Which of 16 crystals that contain lead has a maximum zone-centre phonon frequency without LO shift of 477.97 cm⁻¹, within 10.00 cm⁻¹? Maximum zone-centre phonon frequency without LO shift is calculated one candidate at a time with rev-vdW-DF2 in CP2K 2026.2.

Candidates and their known mean atomic mass:

```
candidate           mean atomic mass (u)
AlPbTe3 (P-31m)                   123.40
Pb2SeS (R-3m)                     131.36
GePb (wurtzite)                   139.91
PbBrCl (Cmmm)                     107.52
Y3PbC (Pm-3m)                      97.19
Ag2PbBiI (P3m1)                   151.76
PbTe (rock salt)                  167.40
GePbC2 (P3m1)                      75.96
Pb2SeS (Amm2)                     131.36
K2Pb2SbP (P3m1)                   107.55
GePb4C3 (Amm2)                    117.18
YPb3 (Cu3Au type)                 177.63
SrPbAsI (Pmm2)                    124.16
Sc3PbC (Pm-3m)                     70.82
GePbAs2 (R3m)                     107.42
GePb (zinc blende)                139.91
```

Among crystals that contain lead, a higher mean atomic mass has mostly gone with a lower maximum zone-centre phonon frequency without LO shift in earlier results. The choice follows this. Beginning with K2Pb2SbP, the result is 231.83 cm⁻¹. The result is too low, so Sc3PbC follows, its mean atomic mass lower at 70.82 u. Result 476.53 cm⁻¹. This crystal meets the target of 477.97 cm⁻¹ within tolerance. Search ends.